For W3MoS8 (P-6m2), the biaxial strain in the (0001) plane was sought at which the minimum direct gap equalled 2.293 eV to within 0.020 eV. All runs used HSE06@PBE in GPAW. The structures were not relaxed in these runs. They had been relaxed earlier with PBE+D3(BJ). Only the settings -2.25, -1.5, -0.75 and 0 % were available for runs.

The first run, at −0.75 %, gave 2.177 eV.

The result fell short of the target, and a single run did not show which way to go. A second run at 0 % gave 2.070 eV.

A linear estimate from the last two results put the target at about −1.56 %. The run was made at −1.5 %, the closest setting, and gave 2.289 eV.

This was within the tolerance, and the search ended after three runs.

All runs from the steps above were collected in the table below, earliest first.

```
strain (%)	minimum direct gap (eV)
-0.75	2.177
0	2.070
-1.5	2.289
```